Setting the minimum direct gap of GaIn3Se3S (single layer) by varying the biaxial strain in its plane

At which biaxial strain in its plane does the minimum direct gap of GaIn3Se3S (single layer) reach 1.56 eV, within 0.02 eV? Calculations with LDA in GPAW answer this. The crystal structures had been relaxed with PBEsol before these calculations. Runs can only be done at -1.5, -0.75, 0, +0.75 and +1.5 %. Nothing in between is available.

The first run, at -0.75 %, gives 1.76 eV. This is too high, and a single run does not show which way to go. A second run at 0 % gives 1.69 eV.

A straight line through the two latest runs crosses the target at about +1.39 %. The run at +1.5 %, nearest to this, gives 1.42 eV. The linear estimate from the last two runs puts the target near +0.72 %. We run at +0.75 %, the closest setting, and obtain 1.55 eV. This meets the tolerance, which ends the search after four runs.